The aim is to find the biaxial strain in the (001) plane at which the mean nearest-neighbour distance of MgZnO2 (Cm) reaches 1.959 Å, to within 0.001 Å. This is determined from calculations with rigid-ion Morse in LAMMPS 22 Jul 2025. The settings open to calculation are limited to -1.5, -0.75, 0, +0.75 and +1.5 %.

The first run, at 0 %, gives 1.966 Å. At this stage the result is too high. It is known that stretching a crystal usually moves its atoms apart, so the search moved to -0.75 %, which gave 1.963 Å. The last two runs, joined by a straight line, reach the target at approximately -1.75 %. The next run is therefore at -1.5 %, which gives 1.959 Å. As this is within the tolerance around the target, the search ends.